I want to find the thickness of a film with (001) faces at which CO2 (P4_12_12) has an ionisation energy of 9.146 eV, within 0.002 eV. For this, I run PBE calculations in the unnamed code. I can run the calculations only at the following settings: 4.2, 8.5, 12.7 and 16.9 Å.

At 12.7 Å, the first calculation yields 9.153 eV.

With the value above the target and only one run done, I probe at 8.5 Å. The result is 9.147 eV.

This is close enough to 9.146 eV, so no further run is needed.